Aim: a crystal among 13 crystals of space group R-3m with a mean nearest-neighbour distance of 2.1115 Å, within 0.0500 Å. Method: r2SCAN in the unnamed plane-wave code, one candidate at a time.

Known beforehand is the mean atomic mass of each candidate, as listed here:

| candidate | mean atomic mass (u) |
|---|---|
| ZrSn3Se8 | 89.9 |
| ZrMoSi2 | 60.8 |
| Cs4HfGeCl12 | 67.1 |
| Sc3GaCu2O8 | 32.8 |
| Sn4TeS3 | 87.3 |
| Ba4ZnCdSn2 | 120.6 |
| LiBiTe2 | 117.8 |
| HfSi5N8 | 30.8 |
| InAg2 | 110.2 |
| Ti8C5 | 34.1 |
| VB2 | 24.2 |
| GaAg3 | 98.3 |
| Hf2InC | 121.0 |

I guide the choice by a trend seen in earlier results for crystals of space group R-3m: those with a higher mean atomic mass mostly have a larger mean nearest-neighbour distance.

1. I begin with HfSi5N8 and obtain a mean nearest-neighbour distance of 1.8403 Å.
2. Too low. The next candidate has a higher mean atomic mass: ZrMoSi2 (60.8 u). The result is 2.5512 Å.
3. The linear estimate points to a mean atomic mass of about 42.2 u. I take Ti8C5, whose mean atomic mass of 34.1 u is nearest among the remaining ones, and get 2.1108 Å.

This crystal is the one I was looking for, so the search ends here.